For CrFeB8 (C2/m), the question is which pressure yields a density of 4.407 g/cm³, within 0.007 g/cm³. The answer is sought through PET-OMat-S calculations performed with UPET 0.3.1. Calculations are available only at the following settings: 0, 2, 4 and 8 GPa.

At 0 GPa, the initial calculation yields 4.389 g/cm³. At this stage the result is too low. It is known that pressure raises the density. The search therefore moves to 4 GPa, where the value is 4.456 g/cm³. On a linear estimate from the last two runs, about 1.1 GPa is required. The run at 2 GPa, closest to this, gives 4.423 g/cm³. Although the target of 4.407 g/cm³ lies between the results for the neighbouring settings 0 GPa and 2 GPa, neither is within the tolerance. The closest result belongs to 2 GPa, namely 4.423 g/cm³. By linear interpolation, the target would be reached at approximately 1.1 GPa.